## Screening crystals of space group I-4m2 that contain phosphorus by bulk modulus

I wanted to find, among 14 crystals of space group I-4m2 that contain phosphorus, one with a bulk modulus of 63.9 GPa give or take 2.0 GPa. Each candidate was calculated in turn with MACE-MPA-0 in MACE.

I collected the formation energy of the candidates from earlier calculations in this table:

```
candidate   formation energy (eV/atom)
AlIn2AsP2                       -0.343
In3As2P                         -0.241
Al3As2P                         -0.527
In5AsP4                         -0.234
In2BAsP2                         0.063
In3SbP2                         -0.169
Al3AsP2                         -0.584
Al3Ga4As6P                      -0.426
Ga3As2P                         -0.371
ErScP2O8                        -3.142
YCoCuP2                         -0.801
Al5SbAs2P2                      -0.446
CaNiCuP2                        -0.707
Ga2InAs2P                       -0.311
```

Among crystals of space group I-4m2 that contain phosphorus, a higher formation energy has mostly gone with a lower bulk modulus in earlier results. I relied on that when picking candidates.

1. First I calculated In3SbP2 and got 55.9 GPa.
2. That is too low. The next candidate has a lower formation energy. It is Al5SbAs2P2, at -0.446 eV/atom, and it gives 80.7 GPa.
3. Fitting a straight line to the last two results, the target should be at a formation energy of roughly -0.258 eV/atom. The closest remaining candidate is In3As2P (-0.241 eV/atom), which gives 58.0 GPa.
4. A linear estimate from the last two results gives a formation energy of roughly -0.294 eV/atom, so I went with Ga2InAs2P (-0.311 eV/atom), the closest left, and got 63.7 GPa.

So this is the crystal I was looking for.